We searched for the biaxial strain in the (001) plane that brought the in-plane stress of KY2CuS4 (Cmcm) to 0.55 GPa, to within 0.10 GPa, using PET-OMAD-S+D3(BJ) calculations in UPET 0.3.1. Only a fixed set of settings was available for the simulations: -1, -0.5, +0.5 and +1 %.

A first calculation at -0.5 % yielded -0.62 GPa. The value so far was too low. Since more stretching needs more tensile stress, the next run used +0.5 %, which gave 0.61 GPa. With that, the target of 0.55 GPa was met, and the search stopped. Between the runs, the precise target of 0.55 GPa corresponded to roughly +0.451 %.